At what strain along [1-100] under uniaxial stress does Si3Ge5 (P3m1) reach a mean nearest-neighbour distance of 2.4084 Å, within 0.0005 Å? Calculations with PBEsol in GPAW can answer that, as follows. Runs can be set up at -0.8, 0, +0.8 and +1.6 %, but not at any setting other than these.

The first calculation is at 0 % and yields 2.4068 Å. So far the result is too low, and because stretching a crystal usually moves its atoms apart, the search moves to +0.8 %. That run gives 2.4086 Å. That counts as a match for the target, and the search is finished after two runs. Exactly 2.4084 Å would lie at about +0.711 %, judging by interpolation between the runs.